The search covers 8 crystals that contain sulfur. The target is a mean nearest-neighbour distance of 2.55 Å with a tolerance of 0.01 Å, and each candidate is calculated singly with vdW-DF-cx in SIESTA 5.4.2. For each candidate the mean atomic mass is known in advance, as listed below.

<table>
<tr><th>candidate</th><th>mean atomic mass (u)</th></tr>
<tr><td>VS2 (CdI2 type)</td><td>38.4</td></tr>
<tr><td>PbSnS2 (R-3m)</td><td>97.5</td></tr>
<tr><td>RuPbS4 (Cmmm)</td><td>72.8</td></tr>
<tr><td>V3Ag2TeS6 (P-62m)</td><td>57.4</td></tr>
<tr><td>TiWS4 (Cm)</td><td>60.0</td></tr>
<tr><td>Cd2HgS3 (I-4m2)</td><td>86.9</td></tr>
<tr><td>GaInS2 (P6_3mc)</td><td>62.2</td></tr>
<tr><td>Mg2ZnCdS4 (Cm)</td><td>44.3</td></tr>
</table>

Earlier work on crystals that contain sulfur links the mean atomic mass to the mean nearest-neighbour distance. Where the mean atomic mass is higher, the mean nearest-neighbour distance is mostly larger as well. This guides the selection.

For the first candidate, TiWS4, the mean nearest-neighbour distance is 2.41 Å. This result is too low. A crystal with a higher mean atomic mass is taken next. This is RuPbS4, with a mean atomic mass of 72.8 u, and it gives 2.41 Å. Too low a value calls for a higher mean atomic mass. The candidate Cd2HgS3, with 86.9 u, is calculated next and gives 2.55 Å. With this result the sought crystal is found. The search is complete.